We look for a crystal among 13 crystals of two elements whose band gap is 7.33 eV, to within 0.30 eV. Each candidate is calculated separately with HSE06+D3(BJ)-ATM, using the unnamed code. All structures come from a preceding relaxation carried out with PBEsol. We already know the mean atomic mass of all candidates, as listed here.

\begin{tabular}{lr}
\hline
candidate & mean atomic mass (u) \\
\hline
AuCl (I4\_1/amd) & 116.2 \\
ZnO (wurtzite) & 40.7 \\
AuBr (I4\_1/amd) & 138.4 \\
RuAs2 (Pnnm) & 83.6 \\
In2O3 (Pbcn) & 55.5 \\
PtP2 (Pa-3) & 85.7 \\
Ga2O3 (Pbcn) & 37.5 \\
AlN (wurtzite) & 20.5 \\
SrCl2 (fluorite) & 52.8 \\
SiO2 (C222\_1) & 20.0 \\
PtAs2 (Pa-3) & 115.0 \\
MgO (wurtzite) & 20.2 \\
Al2O3 (Pbcn) & 20.4 \\
\hline
\end{tabular}

To guide the choice, we rely on a trend seen in earlier results for crystals of two elements: where the mean atomic mass is higher, the band gap is mostly smaller. We start with PtP2 and obtain a band gap of 1.81 eV. Too low. The next candidate should have a lower mean atomic mass, so we take SiO2, whose mean atomic mass is 20.0 u. Result: 7.36 eV. The search is complete: this is the crystal we were after, found after two runs.